# Finding a crystal with a set transverse speed of sound among crystals of space group P3m1

Among 12 crystals of space group P3m1, the aim was a transverse speed of sound of 3.3 km/s to within 0.1 km/s. Each candidate was calculated in turn with PET-OMat-S in UPET.

The mean atomic mass was already known for each candidate and is listed below.

\begin{tabular}{lr}
\hline
candidate & mean atomic mass (u) \\
\hline
TiCoN2 & 34 \\
TiCo6Si3Ge3 & 54 \\
MgCd2CuS4 & 55 \\
MgCd5Te3Se3 & 101 \\
MnCrBiP & 87 \\
CoNi2W2Si4 & 73 \\
Al2BAs2P & 41 \\
B6Sb5As & 62 \\
Mg2ZnCdO4 & 36 \\
AlCoCu2 & 53 \\
Co5Ni3SiGe3 & 60 \\
NiPdBiSb & 124 \\
\hline
\end{tabular}

In earlier results for crystals of space group P3m1, the transverse speed of sound was mostly lower when the mean atomic mass was higher. The candidates were chosen with this in mind.

The transverse speed of sound of Mg2ZnCdO4, the first candidate, was 2.9 km/s. Too low: the next choice was TiCoN2, whose mean atomic mass was lower at 34 u. The result was 3.3 km/s. With this result the crystal was identified, and the search was complete.